# Selection of a crystal from crystals that contain cadmium by its maximum zone-centre phonon frequency without LO shift

Target: a maximum zone-centre phonon frequency without LO shift of 235.3 cm⁻¹, within 10.0 cm⁻¹. Candidates: 13 crystals that contain cadmium. Each is calculated in turn with PBEsol+D3 in SIESTA 5.4.2. For each candidate, the bulk modulus was calculated earlier. The table below collects these values.

```
candidate,structure,bulk modulus (GPa)
CaCdF4,Pmmn,94.8
CdHgSeS,P3m1,71.7
Li2CdSnS4,I-42m,45.2
MgCd3Se2S2,P3m1,64.4
Cd4TeSe3,P-43m,57.9
ZnCdSe2,P3m1,63.4
ZnCdSe2,R3m,63.4
CdCu2SiSe2S2,Fmm2,83.1
Cd4TeS3,P3m1,66.2
Cd2HgTe2Se,I-4m2,51.1
Cd5TeSe2S2,I-4m2,64.4
ZnCd3SeS3,R3m,77.2
CdZnS2,R3m,77.2
```

The choice of candidates relies on earlier results for crystals that contain cadmium. There, the maximum zone-centre phonon frequency without LO shift mostly rises with the bulk modulus. Those with a higher bulk modulus mostly have a higher maximum zone-centre phonon frequency without LO shift.

1. The first candidate is Cd4TeS3. Its maximum zone-centre phonon frequency without LO shift comes out as 313.9 cm⁻¹.
2. Since the value is too high, Cd4TeSe3 follows. Its bulk modulus of 57.9 GPa is lower. The calculation gives 198.6 cm⁻¹.
3. The value lies below the target. So the next candidate should have a higher bulk modulus. ZnCdSe2 (P3m1) is chosen, at 63.4 GPa. Its result is 231.6 cm⁻¹.

This crystal matches the target of 235.3 cm⁻¹. The search is complete after three runs.